At which pressure does the lattice parameter a of Na3InF6 (Fm-3m) come to 8.141 Å, within 0.030 Å? Calculations with PBEsol, run in Quantum ESPRESSO 7.5, are used to find out. Results can only be obtained for 0, 5, 10 and 20 GPa.

The search begins at 0 GPa, which gives 8.460 Å. At this stage the result is too high. It is known that pressure usually shortens the lattice parameters, so the search moved to 5 GPa, which gave 8.213 Å.

The last step went the right way but not far enough, so the next run is at 20 GPa. It gives 7.813 Å. A straight line through the last two runs reaches the target at about 7.7 GPa. The nearest available setting is 10 GPa, which gives 8.045 Å. No available setting reaches 8.141 Å within the tolerance. The adjacent settings 5 GPa and 10 GPa give results on either side of it. Setting 5 GPa is the closer, with 8.213 Å, and a linear estimate between the two gives about 7.1 GPa.